We looked for the biaxial strain in the (0001) plane that brings the electronic permittivity of ZrS2 (CdI2 type) to 10.781 (tolerance 0.060), calculating with PBE+D3(BJ) in VASP. We can carry out calculations at -2.25, -1.5, -0.75 and 0 %, and at no other settings.

At 0 % the result is 10.124. Starting from an extreme setting gave a value below the target. That leaves only the settings on one side, and -1.5 % comes next, at 10.793. That is within the tolerance of the target, so the search stops here. By interpolation, the value 10.781 itself lies at about -1.473 %.